# Finding the pressure at which PbS (rock salt) reaches a target mean nearest-neighbour distance

The goal is a mean nearest-neighbour distance of 2.942 Å for PbS (rock salt), within 0.003 Å, by adjusting the pressure. The runs below were done with PBEsol in VASP. Runs can be set up at 0, 1, 2 and 3 GPa, but not at any setting other than these.

The first calculation is at 0 GPa and yields 2.951 Å.

The value so far is too high. Since pressure usually brings the atoms closer together, the next setting to try is 1 GPa, which gives 2.936 Å.

The search ends without a match. Settings 0 GPa and 1 GPa are neighbours, and their results bracket 2.942 Å, yet both fall outside the tolerance. Of the two, 1 GPa comes closest at 2.936 Å. Interpolating linearly between them puts the target at roughly 0.6 GPa.